The question for LiZnAs (half-Heusler) is at which biaxial strain in the (001) plane its minimum direct gap reaches 1.627 eV, within 0.009 eV. We answer it with HSE06@PBE calculations in GPAW 26.7.0. Before these calculations, the structures were relaxed with a different method, PBEsol. The choice is restricted to the settings we can actually run, which are -3, -2, -1 and 0 %.

First up is -3 %, giving 1.686 eV.

Run one was already at the end of the range, and the value was too high. That leaves one direction to go, so the next run used -2 %. Result: 1.647 eV.

We are heading the right way, just not far enough yet. At -1 % the result is 1.601 eV.

The search ends without a match. -2 % and -1 % are neighbouring settings whose results bracket 1.627 eV, yet both miss the tolerance. Best available: -2 %, with 1.647 eV. Interpolating linearly between them gives about -1.6 %.